Finding the biaxial strain in the (001) plane that gives AsPO4 (Pnma) the wanted minimum direct gap

Here the target is a minimum direct gap of 4.813 eV for AsPO4 (Pnma), within 0.005 eV, and the quantity we vary is the biaxial strain in the (001) plane. Calculations are done with PBE+D3(BJ) in the unnamed plane-wave code. Keep in mind that calculations are available only at -2.4, -1.6, -0.8 and 0 %, so the answer has to be one of these settings.

We start at -0.8 % and obtain 4.867 eV. Since the result lies above the target and a single run shows no trend, we add a run at 0 %. It gives 4.907 eV. A linear estimate from the last two points puts the target near -1.88 %. We take the closest setting, -1.6 %, and obtain 4.844 eV. Fitting a straight line to the last two results suggests -2.39 %. Rounding to the nearest available setting, we run -2.4 % and get 4.813 eV. That is within the tolerance, which ends the search after four runs.